The aim was to find, among 11 crystals of space group R-3m that contain oxygen, one whose bulk modulus is 241 GPa to within 6 GPa, calculating candidates one after another with SevenNet-l3i5 in SevenNet. The formation energy of every candidate is available from earlier calculations and is collected here.

```
candidate,formation energy (eV/atom)
Zr2Hf2TiO10,-3.240
KBiO2,-1.313
TlCu3O2,-0.474
TiSiO4,-2.908
Sn2SeO3,-1.126
In2CO,0.017
Ga3InCd2O8,-1.581
Zr2CO,-1.766
Sc3AlCu2O8,-2.451
Ba2SrZr2Nb2O12,-2.984
Ba2CuO2F,-2.391
```

Earlier results for crystals of space group R-3m that contain oxygen show that those with a higher formation energy mostly have a lower bulk modulus, which guides the choice among these candidates.

1. We started with Ga3InCd2O8, which gives 149 GPa.
2. Since the result is too low, we chose Zr2Hf2TiO10, whose formation energy is lower at -3.240 eV/atom, and obtained 241 GPa.

The result falls within the tolerance, so this is the crystal the search was looking for.